## Search over pressure for a chosen density of ReO3 (ReO3 type)

I want the pressure at which ReO3 (ReO3 type) has a density of 7.452 g/cm³, to within 0.030 g/cm³. The runs are rev-vdW-DF2 calculations in VASP 6.6.1. I can only run the calculations at 0, 5, 10 and 20 GPa.

First run at 0 GPa: 7.173 g/cm³. The value so far is too low. Since pressure raises the density, I moved to 5 GPa, which gives 7.313 g/cm³. From a straight line through the last two runs the target should lie at about 10.0 GPa. At 10 GPa, the closest I can use, I get 7.445 g/cm³. That is within the tolerance, so I stop here after three runs.